# Finding the strain along [001] under uniaxial stress at which ScAlO3 (Pnma) reaches a target volume per atom

The task is to bring the volume per atom of ScAlO3 (Pnma) to 9.56 Å³, within 0.01 Å³, by changing the strain along [001] under uniaxial stress. Each run is a rigid-ion Morse calculation in LAMMPS. The choice is limited to -3, -1.5, 0, +1.5 and +3 %. A run at a setting in between is not possible.

We begin with 0 % and obtain 9.49 Å³. So far the result is too low. Because stretching a crystal usually gives it more volume, the next setting is +3 %. It gives 9.61 Å³. The linear estimate from the last two runs is about +1.8 %. The closest setting we can use is +1.5 %. There the result is 9.55 Å³. That is close enough. +1.5 % gives 9.55 Å³, which matches the target of 9.56 Å³.